Selecting from films with (001) faces for a required electron affinity

This section describes a search over 15 films with (001) faces. The target is an electron affinity of 3.92 eV, with a tolerance of 0.20 eV, and each electron affinity is computed with r2SCAN in VASP 6.6.1, one candidate at a time. Structural relaxation was done beforehand with PBEsol. From earlier calculations, the band gap of each candidate is already known. The values are listed below.

<table>
<tr><th>candidate</th><th>crystal structure</th><th>film</th><th>band gap (eV)</th></tr>
<tr><td>Ta2O5(001)</td><td>C2/c</td><td>13.4 Å</td><td>3.09</td></tr>
<tr><td>CdSb(001)</td><td>Pbca</td><td>17.1 Å</td><td>0.70</td></tr>
<tr><td>LiGaO2(001)</td><td>I4_1/amd</td><td>6.4 Å</td><td>1.90</td></tr>
<tr><td>CaTe(001)</td><td>rock salt</td><td>12.6 Å</td><td>2.06</td></tr>
<tr><td>Ta3N5(001)</td><td>–</td><td>10 Å, Ta at the surface</td><td>1.53</td></tr>
<tr><td>Mg3Zn2O5(001)</td><td>Immm</td><td>22.5 Å</td><td>1.88</td></tr>
<tr><td>CaS(001)</td><td>rock salt</td><td>8.5 Å</td><td>2.93</td></tr>
<tr><td>PbTe(001)</td><td>rock salt</td><td>19.3 Å</td><td>1.24</td></tr>
<tr><td>KF(001)</td><td>rock salt</td><td>5.3 Å</td><td>5.94</td></tr>
<tr><td>TiO2(001)</td><td>P2_1/c</td><td>9.9 Å</td><td>3.18</td></tr>
<tr><td>MgF2(001)</td><td>rutile</td><td>13.7 Å</td><td>6.96</td></tr>
<tr><td>OsSe2(001)</td><td>Pa-3</td><td>8.9 Å</td><td>0.40</td></tr>
<tr><td>SiGeO4(001)</td><td>P-42_1m</td><td>16.7 Å</td><td>1.50</td></tr>
<tr><td>AlN(001)</td><td>rock salt</td><td>10.1 Å</td><td>3.84</td></tr>
<tr><td>BaCl2(001)</td><td>Pnma</td><td>18.7 Å</td><td>5.68</td></tr>
</table>

In films with (001) faces, as earlier results show, the electron affinity mostly decreases as the band gap becomes larger. This served as our guide in the search.

1. We start with PbTe(001), which gives 3.46 eV.
2. The result is below the target. We therefore pick CdSb(001), whose band gap is smaller at 0.70 eV, and obtain 3.90 eV.

That matches the target of 3.92 eV, and the search stops after two runs.